The search looked for a bulk modulus of 62.10 GPa, within 4.00 GPa, among 11 crystals of four elements. Each candidate was calculated in turn in MACE 0.3.16 at the MACE-MPA-0 level. Values of volume per atom from earlier calculations were available for all candidates and are given below.

| candidate | volume per atom (Å³) |
|---|---|
| Sc4AlGaAs6 (P3m1) | 27.3 |
| Cu2AgAuSn2 (P4/mmm) | 18.8 |
| BaSrRu2O6 (Amm2) | 13.2 |
| MnAlCdCu (P4mm) | 15.0 |
| Mn2Hg2SeS3 (R3m) | 25.6 |
| Li8SiGeO8 (Amm2) | 9.8 |
| Al2Ga3InP6 (C2) | 21.8 |
| ScAlBi2O6 (C2/m) | 13.0 |
| Au6Pt6WMo3 (I4mm) | 16.7 |
| LaMgBiSb (P4/nmm) | 29.3 |
| CaCd3C4O12 (P-1) | 12.5 |

Earlier results for crystals of four elements showed that those with a larger volume per atom mostly had a lower bulk modulus, and this guided the choice of candidates.

For the first candidate, LaMgBiSb, the result was 46.59 GPa. A candidate with a smaller volume per atom was needed because the result was too low. Sc4AlGaAs6, with 27.3 Å³, gave 60.38 GPa. The search ended here, since this was the crystal that had been sought.